Among 13 crystals that contain indium, a crystal with a band gap of 0.33 eV, within 0.06 eV, is sought. Each band gap comes from a PW91 calculation in GPAW, done one candidate after another. PBE was used beforehand to relax the crystal structures.

For every candidate, the mean atomic mass is known in advance:

```
candidate	structure	mean atomic mass (u)
Al2In2AsP3	R3m	56
In2Si2O7	C2/m	36
HfMnIn2Si2	P-3m1	87
Ca2InAuO4	P4/mmm	57
CeIn5Rh	P4/mmm	117
InAlN2	Cm	42
AlInB2N4	P3m1	27
In2Cu	CdI2 type	98
In2S3	R-3	65
AlIn3O6	R3	47
AlGaIn2S6	R3	52
GaInN2	Pmn2_1	53
AlInNi2	P4/mmm	65
```

In earlier results for crystals that contain indium, crystals with a higher mean atomic mass mostly show a smaller band gap, and the candidates are chosen accordingly.

1. First, CeIn5Rh is calculated, giving 0.00 eV.
2. In2Cu follows, as its mean atomic mass of 98 u is lower and the last result was too low. The result is 0.00 eV.
3. Since the result is too low, HfMnIn2Si2 is chosen for its lower mean atomic mass (87 u). It gives 0.00 eV.
4. Too low. Next comes In2S3, whose mean atomic mass is lower at 65 u, and it gives 0.29 eV.

With the target of 0.33 eV met within the tolerance, this crystal is the one that was looked for.